This search aimed to find, among 16 crystals that contain nitrogen, one whose band gap came within 0.09 eV of 1.57 eV. Each candidate was calculated in turn with PW91 using SIESTA 5.4.2. The structures used here had previously been relaxed with PBEsol. The following table lists the known mean atomic mass of each candidate.

```
candidate,structure,mean atomic mass (u)
Nb2CN,P-3m1,53
Hf2Nb2VN5,I4/mmm,66
ZrCrN2,P-3m1,43
GaInN2,R3m,53
HfN,NiAs type,96
Al2GaInN4,I-4,37
YSc2InN4,I-4m2,44
ScInN2,R-3m,47
Mg3AsN,Pnma,32
Si2Ge3SnN8,Pm,36
Hf3Si3N8,Pm,52
YScAlN3,C2/c,34
ZrHf2Ti2N5,I4/mmm,61
ZrHfTi2N4,Pmmm,53
Ti2InN,P6_3/mmc,56
YSc2InN4,I4/mmm,44
```

Earlier results for crystals that contain nitrogen showed that those with a higher mean atomic mass mostly had a smaller band gap, and this guided the choice of candidates. For the first candidate, GaInN2, the calculation gave a band gap of 0.33 eV. The result was too low. A candidate with a lower mean atomic mass was therefore chosen, Mg3AsN at 32 u, and it gave 1.53 eV. The search therefore ended with this crystal, which came within the tolerance of the target.